# A screen of crystals of space group P4/mmm by formation energy

Here the question is which of 13 crystals of space group P4/mmm gives a formation energy of -3.01 eV/atom. A deviation of 0.10 eV/atom is allowed. The formation energy is calculated candidate by candidate, using PBE in VASP. The mean nearest-neighbour distance of every candidate is known from earlier calculations. Here they are.

```
candidate	mean nearest-neighbour distance (Å)
HfNiSi2	2.71
TaSnPb2O6	2.20
BaGa4Cu3	2.67
GePb3Se4	2.97
TaNbCo2	2.66
ZrGeN2	2.29
VCdSO2	2.16
BaGa4Ag3	2.82
KHf2BiO6	2.22
Cu6PdSn	2.64
NbVSiC	2.31
InPt5As	2.64
NaLaTi2O6	2.10
```

Earlier results cover crystals of space group P4/mmm. In them, the formation energy is mostly higher where the mean nearest-neighbour distance is larger. This helps decide which candidate to try.

The search begins with ZrGeN2. The formation energy is -0.52 eV/atom. This lies above the target. A smaller mean nearest-neighbour distance should help. VCdSO2 is taken next, with a mean nearest-neighbour distance of 2.16 Å. The result is -1.38 eV/atom. That is too high. So the next crystal should have a smaller mean nearest-neighbour distance. The choice is NaLaTi2O6, with a mean nearest-neighbour distance of 2.10 Å. It gives -3.06 eV/atom. This crystal meets the target of -3.01 eV/atom. The search is complete.